Among 12 crystals of space group R-3c, we want one whose elastic constant C11 is 544.4 GPa, within 6.0 GPa. The elastic constant C11 comes from SevenNet-l3i5 calculations in SevenNet 0.13.0, one crystal at a time.

We already know the mean nearest-neighbour distance of every candidate from earlier calculations:

\begin{tabular}{lr}
\hline
candidate & mean nearest-neighbour distance (Å) \\
\hline
Sr3LiTaO6 & 2.172 \\
LiOsO3 & 1.934 \\
Co2O3 & 1.932 \\
ScInO3 & 2.077 \\
LiTaO3 & 2.002 \\
NbCuO3 & 1.987 \\
ScInSe3 & 2.603 \\
LiBiO3 & 1.974 \\
In2O3 & 2.158 \\
Zr3C2 & 2.329 \\
Sr3LiNbO6 & 2.181 \\
CuBiO3 & 1.944 \\
\hline
\end{tabular}

Among crystals of space group R-3c, the elastic constant C11 is mostly lower where the mean nearest-neighbour distance is larger. This is known from earlier results. We choose candidates with it in mind.

Candidate 1 is LiOsO3. We get an elastic constant C11 of 291.8 GPa. This falls short. We try Co2O3, with a smaller mean nearest-neighbour distance of 1.932 Å. It gives 545.9 GPa. This value is close enough to 544.4 GPa. We have found our crystal.